### Log: in-plane stress of TaNbN (Cm) as a function of biaxial strain in the (001) plane

Question for this entry: at which biaxial strain in the (001) plane does the in-plane stress of TaNbN (Cm) come to 3.11 GPa (within 0.60 GPa)? I answer it with MACE-MPA-0 runs in MACE 0.3.16. I can only run the calculations at -1.6, -0.8, +0.8 and +1.6 %.

I started at -1.6 % and got -5.90 GPa.

The current value is too low, and more stretching needs more tensile stress. That points me to +0.8 %, which came out at 2.88 GPa.

Good enough: the result is within tolerance, and I made two runs in total.